To find a crystal among 14 crystals of space group R-3m that contain platinum whose mean nearest-neighbour distance equals 2.699 Å within 0.030 Å, we calculated the mean nearest-neighbour distance candidate by candidate using PBE in VASP. Each candidate's mean atomic mass was known beforehand and is given in the table below.

| candidate | mean atomic mass (u) |
|---|---|
| Li4PdPtF12 | 31 |
| PtGe | 134 |
| CoPtSi4 | 61 |
| K4PdPtF12 | 38 |
| Cs4PdPtF12 | 59 |
| Li2Mg4NiPt | 46 |
| FeNi6Pt | 75 |
| AuPt4 | 195 |
| AlCu2Pt | 87 |
| Cu2AgPt | 108 |
| Li2Zn4NiPt | 66 |
| PdPtSi4 | 69 |
| Na4PdPtF12 | 35 |
| Rb4PdPtF12 | 48 |

Earlier results for crystals of space group R-3m that contain platinum show that those with a higher mean atomic mass mostly also have a larger mean nearest-neighbour distance, and this trend guided the choice among the candidates.

The search started with FeNi6Pt, whose mean nearest-neighbour distance comes out as 2.498 Å. As the value lies below the target, the search continued with Cu2AgPt, which has a higher mean atomic mass of 108 u and gives 2.695 Å. This crystal is therefore the one sought, and the search ended after two runs.